Dependence of the lattice parameter a of HfPbO3 (cubic perovskite) on the pressure

The aim is to find the pressure at which the lattice parameter a of HfPbO3 (cubic perovskite) reaches 4.0774 Å, within 0.0080 Å. Calculations with PBE in VASP 6.6.1 are used to answer this. Calculations are available only at the settings 0, 3, 6 and 12 GPa.

A first calculation at 0 GPa gives a value of 4.1454 Å.

The value so far is too high. Since pressure usually shortens the lattice parameters, the next run used 3 GPa, which gave 4.1216 Å.

A straight line fitted to the previous two runs crosses the target at about 8.6 GPa. The next calculation uses the closest available setting, 6 GPa, and yields 4.0996 Å.

The value moved toward the target without reaching it. Continuing in the same direction, a run at 12 GPa gives 4.0599 Å.

Although the target of 4.0774 Å lies between the results for 6 GPa and 12 GPa, which are adjacent settings, neither result is within the tolerance. Of the two, 12 GPa comes closest, giving 4.0599 Å. Interpolating linearly between them, the target would be reached at about 9.4 GPa.

For reference, the runs described above are given below in the order in which they were made.

| pressure (GPa) | a (Å) |
|---|---|
| 0 | 4.1454 |
| 3 | 4.1216 |
| 6 | 4.0996 |
| 12 | 4.0599 |